### Which of the crystals of space group R3m has the wanted minimum direct gap

Goal: find among 13 crystals of space group R3m one with a minimum direct gap of 3.07 eV within 0.10 eV. Candidates are calculated one after another using HSE06@PBE in GPAW. Geometry relaxation was done separately, using PBEsol. Each candidate's mean atomic mass is known in advance:

```
candidate  mean atomic mass (u)
GePbTeS                  109.87
CsGeBr3                   89.05
SnPbTeSe                 133.12
ZrGe2N4                   41.79
ZnHgSeS                   94.25
LiNbO3                    29.57
ZrSnO3                    51.59
Mg3CdSe3S                 56.79
CsGeI3                   117.25
MgPbTeSe                 109.52
ZnSiCS                    34.38
Mg2AsI                    62.61
CsGeCl3                   62.38
```

Known trend for crystals of space group R3m: as mean atomic mass rises, minimum direct gap mostly falls. The choice of candidates follows this.

The first candidate is CsGeCl3. Its minimum direct gap comes out as 1.85 eV.

Too low. So the next pick has a lower mean atomic mass. LiNbO3, with 29.57 u, gives 5.55 eV.

By a straight line through the last two points, the target lies at a mean atomic mass of about 51.56 u. The next pick is ZrSnO3 (51.59 u), which gives 3.70 eV.

The two latest results on a straight line point to a mean atomic mass near 59.09 u. Of the remaining crystals, Mg3CdSe3S is closest, with 56.79 u. It gives 3.01 eV.

This crystal fits. The search is complete after four runs.